Goal: an in-plane stress of -3.8 GPa (within 0.4 GPa) for YScAl4N6 (Cm), reached by changing the biaxial strain in the (001) plane. Calculations were done with PBE in VASP 6.6.1. Runs were only possible at -1.5, -0.75, +0.75 and +1.5 %.

At +0.75 %, the first calculation gave 1.9 GPa. Because more stretching needs more tensile stress and the last result was too high, the next setting followed directly: -1.5 %. Its run gave -3.6 GPa. With that, the target was met and the search was closed.